**Biaxial strain in the (001) plane required for a specified strain normal to the plane in W3MoO12 (I4mm)**

Target: a strain normal to the plane of -0.9 % for W3MoO12 (I4mm), tolerance 0.2 %. Variable: biaxial strain in the (001) plane. Calculations: SevenNet-l3i5 in SevenNet 0.13.0. The set of permitted settings is -2.4, -1.2, +1.2 and +2.4 %. Runs outside this set are not possible.

The search starts at -1.2 %, which gives 1.2 %.
A crystal that is stretched in a plane usually gets thinner across it. With the value too high, this points to +2.4 % as the next setting. Result: -1.7 %.
By a linear estimate, the target lies at about +1.4 %. Running at the nearest available setting, +1.2 %, gives -0.9 %.
This satisfies the tolerance, so no further runs are needed. Total: three runs.